## Matching the mean nearest-neighbour distance of SiGeO4 (Cmmm) to a target value through the biaxial strain in the (001) plane

Calculations with rigid-ion Morse in LAMMPS 22 Jul 2025 are used to find the biaxial strain in the (001) plane at which SiGeO4 (Cmmm) has a mean nearest-neighbour distance of 1.8436 Å, to within 0.0020 Å. No settings other than -1.5, -0.75, 0, +0.75 and +1.5 % were considered in the runs.

The first calculation, at 0 %, results in 1.8345 Å.

The result is too low, and stretching a crystal usually moves its atoms apart. The next setting is therefore +0.75 %, for which 1.8430 Å is obtained. With this, the tolerance is satisfied. In total, two runs were made.